For MgTe (P4_2/mnm), we seek the pressure that yields a minimum direct gap of 2.387 eV to within 0.006 eV, by means of PBEsol calculations in VASP. The search is restricted to the discrete settings 0, 0.5, 1 and 1.5 GPa.

Starting at 0 GPa, we obtain 2.343 eV. Because the first run, performed at the limiting setting, fell short of the target, the search is confined to one side, and 0.5 GPa is evaluated next, yielding 2.388 eV.

As this matches 2.387 eV within the tolerance, the procedure is complete after two runs. Interpolation indicates that exactly 2.387 eV corresponds to roughly 0.489 GPa.